## Which of the sheets that contain aluminium has the wanted electron affinity

This part records a search among 9 sheets that contain aluminium for an electron affinity of 1.995 eV, within 0.100 eV. Each candidate was calculated on its own with r2SCAN+D3(BJ) in GPAW.

Earlier calculations give the band gap for all candidates. I list them below.

```
candidate,form,band gap (eV)
AlSe,3 layers,1.7
AlCl3,single layer,6.3
Al2GaTe3,single layer,2.0
AlGaTe2,2 layers,1.7
AlHO2,single layer,5.1
ScAlCl6,2 layers,4.3
Al2SeS,single layer,2.3
AlTe,single layer,2.2
AlClO,2 layers,6.9
```

In my earlier results for sheets that contain aluminium, those with a larger band gap mostly have a smaller electron affinity. I used this to guide the choice, but only within sheets that contain aluminium. The search began with AlSe, which gave an electron affinity of 3.435 eV. Since the result was too high, the next candidate needed a larger band gap. I chose ScAlCl6, with 4.3 eV, and got 4.082 eV. Against the rule of thumb, ScAlCl6 took the value further from the target. The band gap evidently does not decide everything, but I continued the search. To bring the value down, I turned to a crystal with a larger band gap. That was AlClO, at 6.9 eV, which gave 1.363 eV. A straight line through the last two results puts the target at a band gap of about 6.3 eV. Of the candidates left, AlCl3 comes nearest with 6.3 eV, and it gave 2.003 eV. With this result within the tolerance, the search is over after four runs, and this is the crystal I was after.